Which of these 11 crystals of space group Pmmn has an effective hole mass of 2.12 mₑ, to within 0.07 mₑ? We work through them one at a time with r2SCAN in VASP. The table below lists the band gap of each candidate, taken from earlier calculations.

| candidate | band gap (eV) |
|---|---|
| SiGe2SnO8 | 2.570 |
| K3AuGe4 | 0.970 |
| Rb3AuGe4 | 1.067 |
| Ta2O5 | 2.748 |
| YScN2 | 0.462 |
| ZrTiS4 | 0.833 |
| Li6BiSb | 0.910 |
| MgCdO2 | 1.650 |
| HfGeO4 | 1.772 |
| Nb2O5 | 2.700 |
| CsAg2IBrCl | 2.663 |

Earlier results for crystals of space group Pmmn show that those with a larger band gap mostly have a larger effective hole mass. We use this to guide the choice among the candidates.

First up is K3AuGe4, with a result of 0.49 mₑ. To bring the value up we choose a larger band gap: Ta2O5 has 2.748 eV and gives 2.15 mₑ. That meets the target of 2.12 mₑ within the tolerance, and the search stops here.